Which share of Hg replaced by Mg gives ZnHgS2 (R3m) the mean nearest-neighbour distance we want

Take ZnHgS2 (R3m). Which share of Hg replaced by Mg gives it a mean nearest-neighbour distance of 2.376 Å, to within 0.001 Å? We'll find out by running PBEsol in VASP. We can't pick any setting we like. We can run at 0, 25, 50, 75 and 100 %, and only there.

First run: 75 %. Result: 2.356 Å. The value is too low. To see which way it moves, we need a second run. At 25 % it's 2.367 Å. The value moved toward the target but stopped short. So we try 0 %, further along. It gives 2.376 Å. This one is within the tolerance. So we are finished. It took three runs.